Among 11 films that contain aluminium, we seek one whose electron affinity is 4.5 eV, within 0.1 eV. Calculations with PBE+D3 in CP2K 2026.2 check the candidates one at a time. A separate method, PBEsol, was used earlier to relax the crystal structures.

The band gap of every candidate is already known from earlier calculations. Here they are.

```
candidate        crystal structure    film  band gap (eV)
Al2GaN3(11-20)                P3m1   4.7 Å           1.51
Al5As2P3(100)                 Imm2   3.9 Å           2.20
Al5As4P(11-20)                 R3m   8.0 Å           1.18
AlGaBi2(11-20)                P3m1   8.9 Å           0.64
AlB2PN2(100)                  Imm2   5.1 Å           0.63
AlInCdO4(11-20)                R3m   6.6 Å           1.36
AlN(10-10)                wurtzite   5.4 Å           2.55
LaAlO3(11-20)                 R-3c  10.7 Å           3.64
Al2AsP(11-20)                  R3m  13.8 Å           0.91
InAlN2(010)                 Pna2_1   6.6 Å           1.34
AlIn2Sb3(100)                I-4m2   4.5 Å           1.05
```

Earlier results for films that contain aluminium show a pattern. Those with a larger band gap mostly have a smaller electron affinity. This guides the choice of the next candidate. The search begins with Al5As4P(11-20). The calculation gives 4.3 eV. That is too low. So the next crystal should have a smaller band gap. We pick Al2AsP(11-20), with 0.91 eV. It gives 4.5 eV. That matches the target of 4.5 eV. The search ends here, after two runs.